Which of 14 crystals of the NiAs type has a Fermi velocity of 4.320 ×10⁵ m/s, within 0.300 ×10⁵ m/s? The Fermi velocity is calculated for one candidate at a time, with LDA in SIESTA. For every candidate, the mean atomic mass is already available:

```
candidate	mean atomic mass (u)
ZnPt	130
NbAs	84
LiBi	108
VP	41
CoAs	67
TiAs	61
GaTe	99
VS	42
TaS	107
MnSi	42
FeSe	67
MoN	55
PtSn	157
NiSe	69
```

We choose by mean atomic mass. For crystals of the NiAs type, a higher mean atomic mass has mostly gone with a higher Fermi velocity.

TaS is calculated first. Its Fermi velocity is 6.009 ×10⁵ m/s. That is too high. So a crystal with a lower mean atomic mass is next: NiSe, with 69 u. It gives 4.181 ×10⁵ m/s. This crystal matches the target. The search ends.